Among 10 crystals of space group Pmm2 that contain antimony, the aim is one with a transverse speed of sound of 2.176 km/s, give or take 0.070 km/s. The transverse speed of sound is calculated with MACE-MPA-0 in MACE for one candidate after another.

Previous calculations supply the mean nearest-neighbour distance for all of the candidates, collected here.

\begin{tabular}{lr}
\hline
candidate & mean nearest-neighbour distance (Å) \\
\hline
Ba10Al10InSb & 3.1831 \\
AlAg6Sb & 2.8961 \\
In3Cu3Sb2 & 2.6814 \\
Ni6Sn2BiSb & 2.5203 \\
In4SbAs2P & 2.6526 \\
Ga2In2SbAsP2 & 2.5148 \\
Al4SbAs2P & 2.4692 \\
Ga4SbAs2P & 2.4560 \\
CeAuBiSb & 3.1054 \\
B4SbAsP2 & 2.0379 \\
\hline
\end{tabular}

Previous results offer a hint for crystals of space group Pmm2 that contain antimony: where the mean nearest-neighbour distance is larger, the transverse speed of sound is mostly lower.

The first candidate is Ba10Al10InSb, and its transverse speed of sound comes out as 2.040 km/s. To bring the value up, a crystal with a smaller mean nearest-neighbour distance is chosen: CeAuBiSb, at 3.1054 Å. It gives 1.684 km/s. With CeAuBiSb, the value drifts away from the target despite the rule of thumb. So mean nearest-neighbour distance is only part of the picture, and the search carries on. Since the value is below the target, AlAg6Sb follows, its mean nearest-neighbour distance of 2.8961 Å being smaller. It returns 1.431 km/s. That result for AlAg6Sb does not fit the rule of thumb, showing that more than mean nearest-neighbour distance is at play. More candidates remain to be tried. To bring the value up, a crystal with a smaller mean nearest-neighbour distance is chosen: Ni6Sn2BiSb, at 2.5203 Å. It gives 2.216 km/s. This is the crystal the search was looking for, found after four runs.